This brief searches 10 crystals that contain tin for an effective hole mass of 1.4 mₑ within 0.1 mₑ. Candidates are calculated one by one with r2SCAN in VASP. Before the calculations, the structures were relaxed using PBE. Below is the band gap of each candidate, taken from earlier calculations.

```
candidate,structure,band gap (eV)
MgZn2SnO4,P3m1,0.405
Cs2Sn2Br3Cl3,Pmmm,0.792
Si2GeSnO8,P2/m,2.846
ScSnSe2I,I-4m2,0.872
Si6GeSnO16,Fmmm,4.100
HfSi2SnO8,P3,3.936
HfZn2SnO6,R3,3.096
Mg3Sn2PbSe3S3,Cm,0.815
HfSi4Ge6Sn,C222,0.393
Sn2Pb3Te3Se2,I4mm,0.334
```

For crystals that contain tin, earlier data link a larger band gap to a larger effective hole mass in most cases, and this steers the selection.

Starting with Mg3Sn2PbSe3S3, the calculated effective hole mass is 0.3 mₑ.

Below target. Next is HfZn2SnO6, whose band gap is larger, at 3.096 eV. It returns 4.6 mₑ.

As the value is above the target, ScSnSe2I is chosen next for its smaller band gap of 0.872 eV. It yields 0.3 mₑ.

Too low, so the search moves to a larger band gap and takes Si2GeSnO8, with 2.846 eV. The result is 1.4 mₑ.

Target met: Si2GeSnO8 gives 1.4 mₑ, after four runs in all.